For HfTi3 (P4/mmm) I look for the shear strain between [110] and [001] that brings the mean nearest-neighbour distance to 2.8517 Å, give or take 0.0060 Å, using PBE in the unnamed code. My calculations are restricted to 0, +2.25, +4.5 and +6.75 %, so the answer has to come from those runs.

I start at 0 %, which gives 2.9237 Å.

The first run already sat at an end of the available settings and gave a value that is too high. Only one direction is left to try. I took +4.5 %, which gives 2.8706 Å.

The linear estimate from the last two runs is about +6.1 %. Nearest setting available: +6.75 %. Result: 2.8384 Å.

No setting reaches 2.8517 Å within the tolerance. The neighbouring settings +4.5 % and +6.75 % give results on either side of it, but neither is close enough. The closest is +6.75 %, at 2.8384 Å. A straight line between the two results reaches 2.8517 Å at about +5.8 %.